# Selecting from crystals that contain tungsten by their minimum direct gap

The aim is to find, among 15 crystals that contain tungsten, a crystal whose minimum direct gap is 0.895 eV within 0.050 eV. We calculate one candidate after another, using HSE06 in VASP 6.6.1. The crystal structures had been relaxed with rev-vdW-DF2 before these calculations.

The mean atomic mass of each candidate is already known and is listed below.

| candidate | structure | mean atomic mass (u) |
|---|---|---|
| W2Mo2Te6SeS | Pm | 119.68 |
| W3MoSe6S2 | P3m1 | 98.78 |
| W3MoTe4Se4 | P3m1 | 122.81 |
| WMo3O12 | Pm | 41.48 |
| WMoTe4 | P-6m2 | 131.70 |
| W3SnSeS7 | P3m1 | 81.14 |
| W3MoTe2Se6 | P-6m2 | 114.71 |
| WMoTe2SeS | P3m1 | 107.67 |
| WMoSe2S2 | P3m1 | 83.64 |
| WMo3Te8 | P-6m2 | 124.37 |
| W4Te2Se3S3 | P3m1 | 110.30 |
| WMoTe3S | P3m1 | 115.77 |
| WSe3 | P4/mbm | 105.19 |
| WMo3S8 | Pmm2 | 60.68 |
| WMo3Se8 | P-6m2 | 91.95 |

Previous results for crystals that contain tungsten point to a simple trend, in which those with a higher mean atomic mass mostly have a smaller minimum direct gap. The choice of candidates follows this trend.

We start with WMo3Se8, which gives 1.745 eV.

To bring the result down, we choose W3MoTe4Se4, whose mean atomic mass is higher at 122.81 u. The calculation gives 0.916 eV.

At 0.916 eV, the value for W3MoTe4Se4 meets the target of 0.895 eV, and we stop after two runs.